# Picking one of the crystals of space group P6_3mc by its minimum direct gap

The goal is a minimum direct gap of 3.7 eV, within 0.2 eV. The candidates are 13 crystals of space group P6_3mc. We calculate them one after the other with r2SCAN, using the unnamed plane-wave code.

We already know the formation energy of every candidate from earlier calculations:

| candidate | formation energy (eV/atom) |
|---|---|
| MgS | -1.666 |
| MgZn2Te3 | -0.707 |
| SrNiO3 | -1.939 |
| HfSiC2 | -0.190 |
| AlGaInSb3 | -0.213 |
| HgZnTe2 | -0.357 |
| HfGeO4 | -2.589 |
| YInCO | -1.350 |
| GeSnO4 | -1.475 |
| SiGe | 0.019 |
| SnSiO4 | -2.142 |
| TiGeO4 | -2.457 |
| ZrC | -0.498 |

Earlier results for crystals of space group P6_3mc show a pattern. Those with a higher formation energy mostly have a smaller minimum direct gap. This guides our choice. First we calculate HgZnTe2. Its minimum direct gap is 0.4 eV. The result is too low, so we go to a lower formation energy. The next candidate is SnSiO4 (formation energy -2.142 eV/atom). We get 3.8 eV. The result for SnSiO4 is 3.8 eV. This is within the tolerance, so the search ends after two runs.